Question: at which biaxial strain in the (001) plane does the minimum direct gap of TiPtSi (half-Heusler) reach 1.944 eV, within 0.010 eV? Answered by calculations with r2SCAN in VASP. Given: calculations can be carried out at -2.4, -1.6, -0.8 and 0 % and at no intermediate or further setting.

At -2.4 %, the first run gives 1.859 eV.

The starting setting was at one end of the range, and it fell short. Hence only settings on the opposite side are left, and -1.6 % is tried next, giving 1.944 eV.

This is close enough to the target, and the search ends here after two runs.